The aim here is to find the share of Zn replaced by Cu at which Mg2Zn3CdO6 (Cm) has a longitudinal speed of sound of 5.287 km/s, within 0.020 km/s. The longitudinal speed of sound was calculated with MACE-MPA-0 in MACE. The setting can take only the values 0, 33.3, 66.7 and 100 %, and no other values were available for the calculations.

The first run, at 33.3 %, gives 5.696 km/s.
Because the value is too high and one run gives no direction, we made a second run at 0 %. This yields 5.734 km/s.
The change was in the wrong direction, so we tried 66.7 %, on the opposite side. This gives 5.459 km/s.
The last step helped but was not large enough. A run further on, at 100 %, gives 5.298 km/s.
This is within the tolerance, so the search is complete.